Finding the biaxial strain in the (100) plane that gives SrEuTi2O6 (I-42m) its target density

Task for SrEuTi2O6 (I-42m): tune the biaxial strain in the (100) plane until the density hits 6.06 g/cm³, within 0.01 g/cm³. All runs use PBEsol in VASP 6.6.1. We can run the calculations only at -1, 0, +1 and +2 %.

Starting point 0 %. Result: 6.14 g/cm³.

So far the value is too high, and stretching a crystal usually lowers its density. This points to +2 % as the next setting. It gives 5.98 g/cm³.

We fit a straight line to the last two runs, which hits the target near +1.0 %. The run at +1 %, closest to that, gives 6.06 g/cm³.

This is within the tolerance, so the search stops here.